Matching a wanted volume per atom among crystals that contain samarium

To find a volume per atom of 21.7 Å³, within 0.6 Å³, among 13 crystals that contain samarium, we calculate the volume per atom of single candidates in turn, with PBE in VASP. For every candidate the mean atomic mass is known beforehand, and we list it below.

| candidate | mean atomic mass (u) |
|---|---|
| SmYFe17 (R3m) | 62.56 |
| Sm2Fe17B3 (R-3m) | 58.30 |
| Sm2Co3Ge5 (C2/c) | 84.07 |
| SmMn12C6 (R-3m) | 46.40 |
| La3SmNi4Si4 (P4mm) | 76.18 |
| SmTb4Mn2Bi (I4/mcm) | 138.12 |
| Sm2Mn3Si5 (Ibam) | 60.60 |
| LiSmHg2 (Heusler) | 139.62 |
| Sm2V17C3 (R-3m) | 54.67 |
| SmIn3Co (P4/mmm) | 110.75 |
| Sm4CdFe (F-43m) | 128.28 |
| SmMn4Cu5Si4 (I4/mcm) | 57.16 |
| Sm2Lu3Fe19B6 (P6/mmm) | 65.05 |

We let earlier results for crystals that contain samarium guide the choice. In those, a higher mean atomic mass mostly came with a larger volume per atom.

The first candidate is Sm2Lu3Fe19B6, and its volume per atom comes out as 12.5 Å³.

Since we are below the target, we choose a crystal with a higher mean atomic mass. SmIn3Co, at 110.75 u, gives 21.9 Å³.

This value is within the tolerance, so this crystal is the one we wanted.